### Tuning the mean nearest-neighbour distance of TiZnO3 (R-3) through the biaxial strain in the (0001) plane

The task was to set the biaxial strain in the (0001) plane so that TiZnO3 (R-3) had a mean nearest-neighbour distance of 1.9179 Å, within 0.0020 Å. Calculations with r2SCAN+D3(BJ)-ATM in the unnamed plane-wave code answered it. We could run the calculations at -1.2, 0, +1.2 and +2.4 % and at no other settings.

We started at 0 %. The result was 1.8978 Å.

So far the result was too low. It is known that stretching a crystal usually moves its atoms apart. That pointed to +2.4 % as the next setting. The run gave 1.9184 Å.

The target was 1.9179 Å, and this result fell within the tolerance. The search ended.

Interpolating between the runs, exactly 1.9179 Å would have been reached at about +2.34 %.